Among 15 crystals of space group P-62m, which one reaches an elastic constant C11 of 124 GPa, within 8 GPa? We calculate the elastic constant C11 with MACE-MPA-0 in MACE, candidate by candidate. The following table lists the mean nearest-neighbour distance of the candidates. All values come from earlier calculations.

| candidate | mean nearest-neighbour distance (Å) |
|---|---|
| Hf3As2S3 | 2.58 |
| LaRhSb | 2.94 |
| Ni6Si2Ge | 2.37 |
| Pd6SiGe2 | 2.52 |
| Zr3Al3Cu2Pt | 2.63 |
| TiNbGe | 2.61 |
| GaFe6Ge2 | 2.46 |
| HfFeB | 2.32 |
| VGaP | 2.49 |
| Hf3P2S3 | 2.55 |
| NiPdGe | 2.52 |
| FeNiSb | 2.54 |
| TiVGe | 2.57 |
| Zr3Al3Cu2Rh | 2.63 |
| Mg10CdPb | 3.15 |

The trend holds within crystals of space group P-62m. Earlier results link a larger mean nearest-neighbour distance to a lower elastic constant C11 in most cases. So the mean nearest-neighbour distance guides the choice. The first candidate is VGaP. Its elastic constant C11 comes out as 159 GPa. The last result is too high. So the next candidate has a larger mean nearest-neighbour distance: Hf3As2S3, at 2.58 Å. It gives 185 GPa. This goes against the rule of thumb: Hf3As2S3 lies further from the target. The mean nearest-neighbour distance alone does not decide the outcome. We go on. We are above the target. We pick a crystal with a larger mean nearest-neighbour distance. That is Zr3Al3Cu2Pt, with 2.63 Å, and it gives 173 GPa. The result is too high. LaRhSb has a larger mean nearest-neighbour distance, namely 2.94 Å. It comes out at 125 GPa. That crystal meets the target of 124 GPa. The search ends after four runs.